For a set of 11 crystals that contain tantalum, a candidate with a density of states near the Fermi level of 0.347 states/eV per atom, within 0.020 states/eV per atom, was sought. The calculations were performed with VASP and HSE06, one candidate at a time. The structures used here were obtained from a preceding relaxation with r2SCAN.

The candidates are listed below together with their known mean atomic mass.

```
candidate   structure  mean atomic mass (u)
TaSi4C5          P3m1                 35.33
Ta3NbRu4       I4/mmm                130.00
TiTaMoC3         P3m1                 60.13
TaSi3Ge3C        P3m1                 61.89
TaNbN2          P-3m1                 75.47
BaTa2PbO6      P4/mmm                 80.24
TaCo3      Cu3Au type                 89.44
TiTa           P4/nmm                114.41
TiTaCN            R3m                 63.71
TaWSiC            R3m                101.22
TaPt           P4/mmm                188.01
```

Earlier results for crystals that contain tantalum show that those with a higher mean atomic mass mostly have a higher density of states near the Fermi level. This trend was used to guide the choice of candidates.

Initially, TaSi3Ge3C was calculated, and its density of states near the Fermi level was found to be 0.212 states/eV per atom. A crystal with a higher mean atomic mass was required, since the result was too low. For BaTa2PbO6, with 80.24 u, the calculation yielded 0.214 states/eV per atom. As the value was too low, TaWSiC was taken next because of its higher mean atomic mass of 101.22 u. A value of 0.591 states/eV per atom was obtained. According to a linear estimate, the target corresponded to a mean atomic mass of about 87.64 u. The next candidate was TaCo3 (89.44 u), which gave 0.339 states/eV per atom. With this value, the crystal sought was found, and no further candidates were examined.